Using PBE in VASP 6.6.1, we search for the strain along [110] under uniaxial stress at which the density of Sr3Hf2O7 (I4/mmm) lies within 0.01 g/cm³ of 6.70 g/cm³. In this exercise the calculations can be carried out only at the settings -2.4, -1.2, 0, +1.2 and +2.4 %, so the answer must be chosen from among these values.

We begin at 0 % and obtain 6.77 g/cm³.

So far the value is too high. Since stretching a crystal usually lowers its density, the next setting should lie on the side that corrects this, and we therefore try +1.2 %, which gives 6.74 g/cm³.

From a linear estimate through the last two runs, the target should lie near +2.8 %. The closest setting on offer is +2.4 %, which gives 6.70 g/cm³.

That is close enough to 6.70 g/cm³ to meet the tolerance, and the search is therefore finished.